Which of 11 crystals of three elements has a minimum direct gap of 2.211 eV, within 0.080 eV? The minimum direct gap is calculated with PBEsol+D3 in GPAW 26.7.0 for one candidate at a time.

Earlier calculations give the following values of formation energy for the candidates.

```
candidate  structure  formation energy (eV/atom)
Cd3Te2Se       I-4m2                       -0.39
CuSbBr4         P2/m                       -0.64
Al2CdS4       spinel                       -1.12
ZnGeN2          R-3m                       -0.03
Al2PBr           R3m                       -0.25
Mg3Te2Se       I-4m2                       -0.93
In2SeS           R3m                       -0.55
Al3AsP2         P3m1                       -0.52
NaClF2          R-3m                       -1.62
Ga2TeSe         P3m1                       -0.41
Ga3AsP2         P3m1                       -0.36
```

Among crystals of three elements, a higher formation energy mostly goes with a smaller minimum direct gap, according to earlier results. The search uses this.

The search begins with Al2PBr, which gives 0.764 eV. That is too low. Next comes a crystal with a lower formation energy: Mg3Te2Se, at -0.93 eV/atom. It gives 2.200 eV. This crystal matches the target of 2.211 eV. The search ends after two runs.